### Strain along [1-100] under uniaxial stress as a route to a target volume per atom in InGaZnO4 (R3m)

The strain along [1-100] under uniaxial stress is varied until the volume per atom of InGaZnO4 (R3m) comes to 11.594 Å³, within 0.005 Å³. The runs use r2SCAN in the unnamed code. Only -1.5, -0.75, 0, +0.75 and +1.5 % are possible as settings for the runs.

Starting at 0 %, the calculation gives 11.645 Å³. The current result is too high, and stretching a crystal usually gives it more volume. The search therefore continues with -1.5 %, which gives 11.592 Å³. That meets the target within the tolerance, so the search finishes with two runs. By interpolation, the setting for exactly 11.594 Å³ is about -1.443 %.